**Crystals of space group I4/mmm that contain oxygen: selection by mean nearest-neighbour distance**

Candidates: 16 crystals of space group I4/mmm that contain oxygen. Target mean nearest-neighbour distance 2.530 Å ± 0.030 Å. One calculation per candidate, SevenNet-0+D3(BJ), SevenNet.

Listed below: candidates and mean atomic mass (known beforehand).

```
candidate      mean atomic mass (u)
K2NiO2                        33.78
NaCuO                         34.18
Ba4PbO5                       83.65
BaO2                          56.44
Ba3In2O6                      67.06
Ba4Hf2TiPbO12                 67.67
KCuO                          39.55
Rb2NiO2                       52.33
Ta2O5                         63.13
Zr2N2O                        45.29
RbAgO                         69.78
Ba4CaO5                       66.94
Ba4CdO5                       74.17
RbCuO                         55.00
Ba2Hf2S5O                     80.79
BaSrCa2Ti4O12                 34.43
```

Guide for the search: in earlier results for crystals of space group I4/mmm that contain oxygen, mean nearest-neighbour distance mostly rises with mean atomic mass, a higher mean atomic mass going with a larger mean nearest-neighbour distance.

Run 1, Rb2NiO2: mean nearest-neighbour distance 2.174 Å.

This is too low, so the next candidate has a higher mean atomic mass: Ba4CdO5, with 74.17 u. It gives 2.481 Å.

Estimate by straight line: mean atomic mass ≈ 77.66 u. Next Ba2Hf2S5O (80.79 u): 2.532 Å.

This is the crystal sought. Search closed.